### Determination of the biaxial strain in the (100) plane that sets the mean nearest-neighbour distance of Si7Sn (Pm)

Target: a mean nearest-neighbour distance of 2.3807 Å for Si7Sn (Pm), within 0.0010 Å. Parameter: biaxial strain in the (100) plane. Method: PET-OMat-S in UPET 0.3.1. Runs are limited to -0.75, 0, +0.75 and +1.5 %.

At 0 %, the calculated value is 2.3906 Å.

Given that the present value is too high and that stretching a crystal usually moves its atoms apart, the appropriate next setting is -0.75 %. It gives 2.3809 Å.

This meets the target of 2.3807 Å within the tolerance, and the search stops here.